Calculations with PBEsol in VASP are used to determine the biaxial strain in the (001) plane at which the in-plane stress of NbVO4 (I-4m2) equals 1.5 GPa, within 0.3 GPa. Runs can be performed at -1, -0.5, +0.5 and +1 %, and at no other setting.

The search starts at -0.5 %, with a result of -1.3 GPa. It is known that more stretching needs more tensile stress. As the value was too low, the search moved to +1 %, and the result was 2.5 GPa. The linear estimate from the last two runs is about +0.61 %. The run is made at +0.5 %, the nearest available setting, and gives 1.3 GPa. This is within the tolerance, and the search was stopped after three runs.

Table of all runs, listed in the order in which they were carried out:

```
strain (%),in-plane stress (GPa)
-0.5,-1.3
1,2.5
0.5,1.3
```